Runs with PBEsol in VASP are used to find the biaxial strain in the (001) plane at which MgZnTeSe (Pmm2) reaches a mean nearest-neighbour distance of 2.5558 Å. A deviation of up to 0.0006 Å is accepted. Runs are possible only at 0, +0.5, +1 and +1.5 %.

A run at 0 % comes first. It gives 2.5478 Å. The current value is too low. The next setting follows from physics, because stretching a crystal usually moves its atoms apart. We choose +1 %. It yields 2.5554 Å. The tolerance is met, so the search ends. It took two runs in total.